For GaAlP2 (Pmc2_1) we set out to find the strain along [001] under uniaxial stress at which its volume per atom reaches 20.955 Å³, within 0.030 Å³, by calculation with PBE in VASP 6.6.1. The set of settings we were able to run comprises -1.2, 0, +1.2 and +2.4 % and nothing else.

We began at 0 % and obtained 20.868 Å³. The value obtained so far was too low, and since stretching a crystal usually gives it more volume, the search moved to +1.2 %, which gave 21.032 Å³. The search ended without a setting that meets the tolerance. The target of 20.955 Å³ lies between the results for the neighbouring settings 0 % and +1.2 %, but neither comes close enough, and the nearer of the two is +1.2 % with 21.032 Å³. A straight line between the two results reaches the target at about +0.6 %.